Screening crystals of space group I4/mmm for a target formation energy

Which of 10 crystals of space group I4/mmm has a formation energy of -1.5436 eV/atom, within 0.0700 eV/atom? The formation energy is calculated for one candidate at a time, with r2SCAN in the unnamed plane-wave code.

Earlier calculations give the mean nearest-neighbour distance of each candidate. The table lists these values.

```
candidate     mean nearest-neighbour distance (Å)
ZrTi2N3                                    2.0973
Zr3C2N                                     2.3246
ThRh2Si2                                   2.5720
TaPd8                                      2.7189
Pd3Pt                                      2.7637
NbMo2                                      2.7478
Pt3W                                       2.7497
K4Na2MnCl8                                 2.8130
Sr2CoCu2S2O2                               2.2921
ThRu2Pb2                                   2.8149
```

Earlier results for crystals of space group I4/mmm show a trend. Those with a larger mean nearest-neighbour distance mostly have a higher formation energy. We use this to guide the choice. We start with ThRu2Pb2, which gives 0.0797 eV/atom. The result is above the target. The next choice is Sr2CoCu2S2O2, with a smaller mean nearest-neighbour distance of 2.2921 Å. It gives -1.5452 eV/atom. The value fits the target within the tolerance. The search ends after two runs.